Which of 13 crystals that contain boron has a Young's modulus of 66.18 GPa? A deviation of up to 10.00 GPa is accepted. The Young's modulus is computed with PET-OMAD-S in UPET, for one crystal after another.

Earlier calculations provide the starting data. The table lists the volume per atom for each candidate.

| candidate | structure | volume per atom (Å³) |
|---|---|---|
| In3B4Sb4As3 | R3m | 21.8 |
| Sc2AlGaB2N6 | Cm | 10.2 |
| In3BSb2As2 | Amm2 | 26.8 |
| Sc3SnB | Pm-3m | 19.5 |
| Ga3B3Sb4As2 | Cm | 20.9 |
| RbBC7 | Amm2 | 13.7 |
| AlGaB2N4 | R3m | 8.4 |
| MoB4 | Immm | 8.4 |
| YScB4 | Pmmm | 10.9 |
| AlGa2BAs4 | P3m1 | 20.4 |
| GaBN2 | R3m | 8.6 |
| In2BAsP2 | Imm2 | 20.8 |
| In2BP3 | I-4m2 | 20.0 |

Earlier results for crystals that contain boron show that those with a larger volume per atom mostly have a lower Young's modulus. This guides the choice of candidates. The first candidate is In2BP3. Its Young's modulus comes out as 97.58 GPa. The value exceeds the target. A crystal with a larger volume per atom is chosen next: In3B4Sb4As3, at 21.8 Å³. It gives 65.29 GPa. Its result matches the target of 66.18 GPa within the tolerance. This crystal is the one sought.